Goal for ZrTiN2 (P4/mmm): find the strain along [001] under uniaxial stress at which its volume per atom reaches 10.87 Å³, within 0.02 Å³. We calculate this with PET-MAD-S 1.6 in UPET. The available settings are limited to -1.5, 0, +1.5 and +3 %, and the answer must be sought among these.

First run at 0 %: 11.00 Å³. The value so far is too high. Since stretching a crystal usually gives it more volume, the next run uses -1.5 %, which gives 10.88 Å³. That is within the tolerance, so the search stops here after two runs.